To find which of 13 crystals of two elements has a density of states near the Fermi level of 0.434 states/eV per atom within 0.010 states/eV per atom, candidates are calculated singly with PBE+D3 in GPAW. Before these calculations, all structures had been relaxed with PBEsol.

Below, each candidate is listed with its known mean atomic mass.

```
candidate,structure,mean atomic mass (u)
InPb,C2/m,161.01
Cd2Au3,C2/m,163.15
Be2Ge,antifluorite,30.22
LiCd,R-3m,59.67
AlPb,C2/m,117.09
SnP3,R-3m,52.91
MgAu,CsCl type,110.64
SiC,Cm,20.05
SiC,WC type,20.05
SiC,rock salt,20.05
NaIn,Pmmn,68.91
Si5C,I-4m2,25.41
NaCd,Pmmn,67.70
```

For crystals of two elements, earlier results link the mean atomic mass to the density of states near the Fermi level: where the mean atomic mass is higher, the density of states near the Fermi level is mostly higher. The choice of candidates follows this. A first calculation for InPb yields 0.459 states/eV per atom. The target lies below this value, so AlPb, at a lower mean atomic mass of 117.09 u, is calculated next: 0.439 states/eV per atom. AlPb yields 0.439 states/eV per atom and ends the search after two runs.